It is to be found which of 13 crystals that contain phosphorus reaches a density of 3.63 g/cm³ to within 0.20 g/cm³. For this, LDA calculations in ABINIT are run on one candidate at a time. For all candidates, the mean atomic mass is known in advance. The values are given in the following table.

| candidate | structure | mean atomic mass (u) |
|---|---|---|
| BiPO4 | I4_1/a | 50.66 |
| In3P2N | I-4m2 | 70.07 |
| Al2GaAsP2 | I-4m2 | 43.43 |
| GaP | zinc blende | 50.35 |
| In3AsP2 | I-4m2 | 80.22 |
| InP | zinc blende | 72.90 |
| InPt5P | P4/mmm | 160.17 |
| Ga3AsP2 | P3m1 | 57.67 |
| Al2InP2N | I-4m2 | 40.79 |
| LiBeP | P4/nmm | 15.64 |
| B3AsP2 | P3m1 | 28.22 |
| Al2InSbP2 | I-4m2 | 58.75 |
| BaZn2P2 | I4/mmm | 66.01 |

Among crystals that contain phosphorus, a higher mean atomic mass has mostly been found together with a higher density in earlier results. The choice of the next candidate is guided by this. A first calculation was made for Ga3AsP2, giving 4.71 g/cm³. That is too high, so the next candidate should have a lower mean atomic mass: GaP, with a mean atomic mass of 50.35 u. It gives 4.28 g/cm³. The last result lies above the target, which points to a crystal with a lower mean atomic mass. Al2GaAsP2, at 43.43 u, produces 3.51 g/cm³. The target of 3.63 g/cm³ is met by this crystal, so the search is ended here.